Looking for a Debye temperature of 416 K within 8 K among 10 crystals of space group Pmc2_1, calculating one candidate at a time with SevenNet-l3i5 in SevenNet.

We already have the mean atomic mass for all candidates, listed here:

```
candidate,mean atomic mass (u)
ZnCdO2,52.45
BaNa2CdSb2,89.87
Ni3IrSi4,60.08
SrMgC2O6,23.19
CoPdSi2,55.38
Pd4SiGe,87.73
Ru2SiP,65.30
WMoN2,76.95
GaAlSb2,85.06
Zr2S3O,49.10
```

Earlier work on crystals of space group Pmc2_1 suggests a rule of thumb: where the mean atomic mass is higher, the Debye temperature is mostly lower. We follow it here.

1. The first run is Ru2SiP, giving 389 K.
2. Below target. Next is CoPdSi2, with a lower mean atomic mass (55.38 u). Result: 348 K.
3. Not what the rule of thumb predicted: CoPdSi2 is further off. Mean atomic mass isn't everything here. On to the next. To bring the result up, I went to Zr2S3O, which has a lower mean atomic mass (49.10 u). Its result was 418 K.

So this crystal is the one the search was after. Done after three runs.